To identify which of 10 crystals that contain silver has a formation energy of 0.30 eV/atom within 0.04 eV/atom, we compute the formation energy of individual candidates sequentially with SevenNet-0 in SevenNet.

The following table gives the mean nearest-neighbour distance of the candidates, taken from previous calculations.

```
candidate        structure  mean nearest-neighbour distance (Å)
In2Ag3Au3Sn           P3m1                               2.7898
Cu3Ag3Sn2             Amm2                               2.7515
Na2AgSbO4            P-6m2                               2.1149
NbAg               WC type                               2.8633
Ag2HgSiTe2SeO           Cm                               2.2370
Al3Ag                P-3m1                               2.8005
Ga2Cd4AgAuO8            C2                               2.0200
LaAg2BiSe2O2          P4mm                               2.5709
In4Ni5Cu2Ag2Pd3         Cm                               2.6411
NiAgPd4Sn2            Pmmm                               2.8048
```

As earlier results for crystals that contain silver show, candidates whose mean nearest-neighbour distance is larger usually have a formation energy that is higher as well. The search is steered by this trend.

We begin with In2Ag3Au3Sn, for which the formation energy comes out as -0.06 eV/atom. With the result too low, NbAg is selected for its larger mean nearest-neighbour distance (2.8633 Å). Its calculated value is 0.27 eV/atom. With this result, the desired crystal has been found after two runs in total.